Goal: find among 10 films that contain magnesium one with a surface energy of 1.43 J/m² within 0.05 J/m². Candidates are calculated one after another using PBEsol in Quantum ESPRESSO 7.5. For each candidate, the mean nearest-neighbour distance is already known from earlier calculations. The values are:

```
candidate       crystal structure    film  mean nearest-neighbour distance (Å)
MgS(110)                rock salt   9.2 Å                               2.5088
LiMgN(001)                   Pnma   7.5 Å                               1.9775
MgPb2(11-20)                P-6m2   3.5 Å                               3.0939
Mg4CdO5(010)                 Immm   6.5 Å                               2.1283
Li2MgTl(110)              Heusler   4.7 Å                               2.9467
Mg3Cu5(010)                  Amm2   6.0 Å                               2.5375
MgSiO3(100)                  C2/m  15.5 Å                               1.7742
LaMg2Ni(001)                 Cmcm  12.4 Å                               2.7346
Mg2ZnO3(10-10)              P-3m1   7.8 Å                               1.9572
Mg2Ge3O8(100)                C2/m   9.7 Å                               1.8888
```

For films that contain magnesium, earlier results link mean nearest-neighbour distance and surface energy. A larger mean nearest-neighbour distance mostly means a lower surface energy. The next candidate is chosen on that basis. Starting candidate: Mg2ZnO3(10-10), with 2.65 J/m². That is too high. Next comes a crystal with a larger mean nearest-neighbour distance: LaMg2Ni(001), at 2.7346 Å. It gives 1.01 J/m². A straight line through the last two results puts the target at a mean nearest-neighbour distance of about 2.5355 Å. Mg3Cu5(010) comes nearest among those left, at 2.5375 Å. It gives 1.44 J/m². This is the crystal that was looked for. The search ends here.